This entry determines the biaxial strain in the (0001) plane at which GaInSbAs (R3m) attains a strain normal to the plane of 0.62 %, within a tolerance of 0.10 %. The calculations use LDA and were run in VASP 6.6.1. Calculations can be performed only at the following settings: -2, -1, +1 and +2 %.

The search begins at +2 %, where the value obtained is -1.21 %. The next run uses +1 % and gives -0.61 %. This setting was chosen because the value so far was too low, and a crystal that is stretched in a plane usually gets thinner across it. According to a straight line through the last two points, the target lies at about -1.1 %. Of the available settings, -1 % is nearest. It yields 0.64 %. This value lies within the tolerance, so no further runs are needed.

All runs discussed in this entry are summarised in the table below, in chronological order.

```
strain (%)	normal strain (%)
2	-1.21
1	-0.61
-1	0.64
```